Using GPAW with PBE, we search for the biaxial strain in the (010) plane at which ZrHfW2P4 (Pmm2) has a density of 9.778 g/cm³, to within 0.010 g/cm³. Runs can be done at -2.25, -1.5, -0.75 and 0 %, but not at any setting in between or beyond.

The search begins at 0 %, with a result of 9.695 g/cm³. The value we have is too low, and we know that stretching a crystal usually lowers its density. That points us to -0.75 %. This run gives 9.776 g/cm³. That meets the target of 9.778 g/cm³. The search is complete after two runs.